Which of 11 crystals of space group R-3m that contain selenium has an elastic constant C13 of 33.8 GPa, within 1.0 GPa? The elastic constant C13 is calculated with PET-OMat-S in UPET 0.3.1, one candidate at a time.

Earlier calculations provide the mean nearest-neighbour distance of every candidate, listed below.

\begin{tabular}{lr}
\hline
candidate & mean nearest-neighbour distance (Å) \\
\hline
PtSn3Se8 & 2.628 \\
Pb5Se4S & 3.079 \\
Sc2SeS & 2.626 \\
Sn5Te4Se & 3.152 \\
Ge2SeS & 2.764 \\
CoPdSe2 & 2.374 \\
Pb2TeSe & 3.164 \\
Ge4SnSe3S2 & 2.797 \\
InAgSeS & 2.761 \\
ScTlSe2 & 2.885 \\
Pb5Se3S2 & 3.058 \\
\hline
\end{tabular}

Among crystals of space group R-3m that contain selenium, those with a larger mean nearest-neighbour distance have mostly had a lower elastic constant C13 in earlier results, and the choice of candidates follows this. For Sc2SeS, the first candidate, the elastic constant C13 is 63.8 GPa. Too high. Next is Pb5Se3S2, whose mean nearest-neighbour distance is larger at 3.058 Å, giving 37.2 GPa. A straight line through the last two points calls for a mean nearest-neighbour distance of about 3.113 Å. Pb5Se4S, whose mean nearest-neighbour distance is 3.079 Å, comes nearest and gives 35.8 GPa. Too high, hence a larger mean nearest-neighbour distance. Sn5Te4Se, at 3.152 Å, gives 33.7 GPa. The value falls inside the tolerance, so the search stops with this crystal.